At which biaxial strain in the (110) plane does the density of Na2Se (antifluorite) come to 2.61 g/cm³, within 0.01 g/cm³? This is determined here by calculations with PBEsol, carried out in VASP 6.6.1. Only the settings -2, -1, 0, +1 and +2 % were available for the runs.

A first calculation at -1 % returns 2.72 g/cm³. At this point the result is too high. It is known that stretching a crystal usually lowers its density. This points the search toward +1 %, where the value is 2.65 g/cm³. A linear estimate from the last two results places the target near +2.1 %, so the next run is at +2 %, the closest available setting. It yields 2.61 g/cm³. This meets the target of 2.61 g/cm³ within the tolerance, so the search stops after three runs.